I search 12 crystals of four elements for a formation energy of -0.47 eV/atom, within 0.08 eV/atom, calculating each candidate in turn with PBEsol in VASP.

Earlier calculations provide the volume per atom for all candidates, as follows.

```
candidate,volume per atom (Å³)
TaVRu2O8 (Cmm2),10.43
Zr2TaNb2N5 (R3m),10.98
Zn6Te4SeS (C2),25.41
YGaFe3Bi (P-6m2),16.99
Sc6AlGaC2 (P4/mmm),17.66
CaHfAg7Hg3 (Pm),18.99
Cu2HgSnTe4 (I-42m),29.53
SrScGeH (P-6m2),20.26
Cr2FeRuN (P4/mmm),10.40
Zr4BS2N (P-3m1),15.22
NbVIr2O8 (Pmmm),10.72
HfTi2WO8 (C2/m),11.09
```

For crystals of four elements, earlier results link a larger volume per atom to a higher formation energy in most cases. I pick candidates with this in mind.

First I calculate SrScGeH and get -0.61 eV/atom. Since this falls short, the next candidate should have a larger volume per atom. I choose Zn6Te4SeS, at 25.41 Å³, and get -0.48 eV/atom. With this crystal the search is complete after two runs.